Which of 11 crystals that contain selenium has an effective electron mass of 0.50 mₑ, within 0.02 mₑ? Calculations with optB88-vdW in VASP answer this, one candidate at a time. Before these calculations were made, the structures had been relaxed with a different method, PBE+D3(BJ).

For each of the candidates, the minimum direct gap has been determined in previous calculations. The values are as follows.

| candidate | structure | minimum direct gap (eV) |
|---|---|---|
| Zr2SeS3 | P3m1 | 1.02 |
| Sn4Se5S3 | P3m1 | 0.74 |
| MoSeS | P6_3mc | 1.59 |
| Sn3SeS5 | P3m1 | 1.12 |
| Ga2TeSe | P6_3mc | 0.31 |
| In2SeS | P6_3mc | 0.50 |
| GaInSeS | P-6m2 | 0.53 |
| WMoSe2S2 | P3m1 | 1.46 |
| W3MoTe2Se6 | Pmm2 | 0.94 |
| Al2SeS | P-6m2 | 2.45 |
| Ga7InSe8 | P3m1 | 0.52 |

Among crystals that contain selenium, a larger minimum direct gap has mostly gone together with a larger effective electron mass in earlier results. The search makes use of this tendency.

Taking Sn3SeS5 as the first candidate, we obtain an effective electron mass of 0.36 mₑ.

The value is below the target, and the next candidate is therefore WMoSe2S2, whose minimum direct gap of 1.46 eV is larger. Its result is 0.52 mₑ.

With this value inside the tolerance, the crystal in question has been found.